This search goes through 10 crystals that contain tin looking for a mean nearest-neighbour distance of 2.72 Å, within 0.03 Å. We run RPBE in GPAW on one candidate at a time.

Below is the mean atomic mass for every candidate, known before the search starts.

| candidate | mean atomic mass (u) |
|---|---|
| Pd3Sn (Cu3Au type) | 109.5 |
| TiSnO4 (I-4m2) | 38.4 |
| InAuPd3Sn (P3m1) | 125.0 |
| LaSn3 (Cu3Au type) | 123.8 |
| IrSn (NiAs type) | 155.5 |
| SiGe2Sn (P-4m2) | 73.0 |
| Si4GeSn (P3m1) | 50.6 |
| Sr2TiSnO6 (Fm-3m) | 43.8 |
| BaSrTiSnO6 (F-43m) | 48.8 |
| Co2AgSn (F-43m) | 86.1 |

Among crystals that contain tin, a higher mean atomic mass has mostly gone with a larger mean nearest-neighbour distance in earlier results, so that is our guide here.

The first candidate is TiSnO4, and it gives 2.02 Å. The result is below the target, so the next pick has a higher mean atomic mass. That is Pd3Sn, with 109.5 u, and it gives 2.88 Å. Going by a linear estimate from the last two results, the target lies at a mean atomic mass of about 96.3 u. The best match left is Co2AgSn at 86.1 u, giving 2.73 Å. This is the one we were looking for, found after three runs.